Using PET-OMAD-S+D3(BJ) in UPET, we vary the pressure for Al4In3As4P3 (R3m) until its lattice parameter c comes to 68.9739 Å, within 0.0600 Å. The set of possible settings is limited to 0, 1.5, 3 and 4.5 GPa.

Our first run is at 0 GPa. It yields 69.4129 Å. The current result is too high. We know that pressure usually shortens the lattice parameters, so we move to 1.5 GPa, and the value there is 68.9662 Å. That is within the tolerance, which ends the search after two runs. Between the runs, exactly 68.9739 Å is reached at about 1.47 GPa, by interpolation.